The task is to pick out, from 11 crystals that contain selenium, a crystal whose longitudinal speed of sound is 4.211 km/s within 0.100 km/s. Candidates are run one after another with PET-OMat-S in UPET. Table of mean nearest-neighbour distances for the candidates, taken from earlier calculations:

\begin{tabular}{lrr}
\hline
candidate & structure & mean nearest-neighbour distance (Å) \\
\hline
Zn2Cd2Te3Se & P3m1 & 2.68 \\
Mg2Zn2TeSe3 & Fmm2 & 2.55 \\
BeSe & wurtzite & 2.24 \\
LuTlSe2 & R-3m & 2.96 \\
Hg4SeS3 & P-43m & 2.62 \\
Cd4Hg2Se3S3 & P3m1 & 2.61 \\
InAgSe2 & R-3m & 2.84 \\
MgSn2Se2S & P-3m1 & 2.86 \\
Zn6Cd2TeSeS6 & Pm & 2.41 \\
NbAlSe2O2 & Cmmm & 2.14 \\
FeCo8Se3S5 & I4mm & 2.22 \\
\hline
\end{tabular}

In earlier results for crystals that contain selenium, a lower longitudinal speed of sound was mostly found together with a larger mean nearest-neighbour distance. This steers the choice.

First candidate: InAgSe2, longitudinal speed of sound 3.473 km/s. Since the last result is too low, tried Hg4SeS3 (a smaller mean nearest-neighbour distance, 2.62 Å) and got 3.121 km/s. Against the rule of thumb, Hg4SeS3 ends up further from the target. Evidently the mean nearest-neighbour distance alone does not decide it. Continuing the search. Going to a smaller mean nearest-neighbour distance because the value is too low: Zn6Cd2TeSeS6, mean nearest-neighbour distance 2.41 Å, result 4.452 km/s. Going to a larger mean nearest-neighbour distance because the value is too high: Mg2Zn2TeSe3, mean nearest-neighbour distance 2.55 Å, result 4.160 km/s. This is the crystal sought (target 4.211 km/s). Search stopped after four runs.